## Finding a crystal with a chosen band gap among crystals of space group Cm

This search looks among 12 crystals of space group Cm for one whose band gap is 1.931 eV within 0.070 eV, calculating candidates one by one with HSE06@PBE in GPAW. The crystal structures used here had been relaxed beforehand with a different method, PBEsol. The following table collects the mean atomic mass, which is known in advance for all candidates.

```
candidate     mean atomic mass (u)
AlGaIn2AsP3                     62
GaIn2As2P                       80
Cd4Te2SeS                      102
RbKY2Cd2As4                     83
Ba2AlGaSi2H2                    54
Al5SbAs3P                       51
AlGa4InP6                       51
Mg2ZnHgSe4                      79
Al5GaPN5                        25
MgZn2Be2O5                      25
Zn4Be2Te3Se3                    75
Al5BP6                          28
```

Previous results for crystals of space group Cm suggest that their band gap mostly falls as the mean atomic mass rises, being smaller where the mean atomic mass is higher. This relation guided which candidates were tried.

The first candidate is Zn4Be2Te3Se3, whose band gap comes out as 2.279 eV. To bring the result down, we choose a crystal with a higher mean atomic mass, GaIn2As2P at 80 u, which gives 0.817 eV. A linear estimate from the last two results places the target near a mean atomic mass of 76 u, so we take Mg2ZnHgSe4, the closest remaining candidate at 79 u, which yields 1.917 eV. Since this result lies within the tolerance, the crystal is the one sought, and no further candidates were needed.